This search goes through 11 crystals of three elements to find a band gap of 2.43 eV, within 0.20 eV. One candidate is calculated at a time, using PBE in Quantum ESPRESSO. The crystal structures were relaxed beforehand with PBEsol. The known mean atomic masses of the candidates are listed below.

| candidate | structure | mean atomic mass (u) |
|---|---|---|
| AlGaO3 | R32 | 28.9 |
| CrFe2Si | Heusler | 47.9 |
| MnCuSb | I-4m2 | 80.1 |
| NbGaO4 | I-4m2 | 37.8 |
| Ti2CN | R-3m | 30.4 |
| YAlN2 | Pm | 36.0 |
| TiWO5 | Amm2 | 44.5 |
| ScGa3O6 | Cm | 35.0 |
| TiSiO4 | Ima2 | 23.3 |
| Li4BrCl3 | C2/m | 26.8 |
| Zr3NbO8 | R-3m | 41.2 |

The search relies on a trend seen in earlier results for crystals of three elements. Those with a higher mean atomic mass mostly have a smaller band gap.

The first candidate is YAlN2. Its band gap comes out as 1.04 eV.

That is too low, so the next candidate has a lower mean atomic mass: Li4BrCl3, with 26.8 u. It gives 5.63 eV.

A straight line through the last two results reaches the target at a mean atomic mass near 33.2 u. Next is ScGa3O6, closest at 35.0 u, which gives 2.87 eV.

The search ends without a match. Based on the results so far and the rule that guided the search, the wanted crystal should have a mean atomic mass between 35.0 u and 36.0 u. None of the untried candidates falls in that range. The closest result was that of ScGa3O6, at 2.87 eV.